For TiS2 (CdI2 type), the question was at which biaxial strain in the (0001) plane its strain normal to the plane would equal -0.62 %, to within 0.10 %. Runs with PBE+D3(BJ) in GPAW were made to answer it. The calculations were restricted to the settings -3, -1.5, +1.5 and +3 %, and no other values were accessible.

The first run, at +3 %, gave -1.16 %. The value so far was too low. Since a crystal that is stretched in a plane usually gets thinner across it, the next run used -1.5 %, which gave 0.62 %. A straight line through the last two runs reached the target at about +1.6 %. The nearest available setting was +1.5 %, which gave -0.59 %. Since this fell within the tolerance, the search stopped after three runs.